The target is a mean nearest-neighbour distance of 2.77 Å, with a tolerance of 0.03 Å. The candidates are 11 crystals that contain potassium. The mean nearest-neighbour distance comes from SevenNet-0 calculations in SevenNet, one crystal at a time.

Known values of mean atomic mass for the candidates:

```
candidate	mean atomic mass (u)
K3Ag3P2 (Pmmm)	63
KGaSeO (Pmm2)	51
KYHf2O6 (P4/mmm)	58
K5AuCS (R3m)	55
KInCu (half-Heusler)	72
K2GeSnO4 (C2)	42
K3TaNb2O9 (Cm)	42
KNaNbSbO6 (F-43m)	37
KLiTa2O6 (R32)	50
KYCu2O4 (Amm2)	40
KYS2 (R-3m)	48
```

Among crystals that contain potassium, those with a higher mean atomic mass mostly have a larger mean nearest-neighbour distance. The search uses this as a guide.

The search starts with K3TaNb2O9. The result is 2.10 Å. The result is below the target. The next candidate should have a higher mean atomic mass. KYHf2O6, at 58 u, gives 2.20 Å. This is too low. A crystal with a higher mean atomic mass is next: KInCu, with 72 u. It gives 3.07 Å. A linear estimate from the last two results gives a mean atomic mass of about 67 u. The closest remaining candidate is K3Ag3P2, at 63 u. The result is 2.75 Å. The search ends with this crystal, after four runs. Its result is within the tolerance.